# The share of Br replaced by Cl at which CrBr3 (single layer) reaches a given maximum atomic spin moment

The task is to find the share of Br replaced by Cl at which CrBr3 (single layer) has a maximum atomic spin moment of 2.989 μB, within 0.004 μB. The runs use HSEsol in VASP. The atomic positions and cells were relaxed with PBEsol before this step. Runs can be made only at 0, 33.3, 50, 83.3 and 100 %. Settings in between cannot be run.

A first calculation at 100 % yields 2.945 μB. The first run used a setting at one end of the range. Its result was too low. Only settings on one side remain. The next run uses 50 % and gives 2.986 μB. That meets the tolerance, and the search stops after two runs.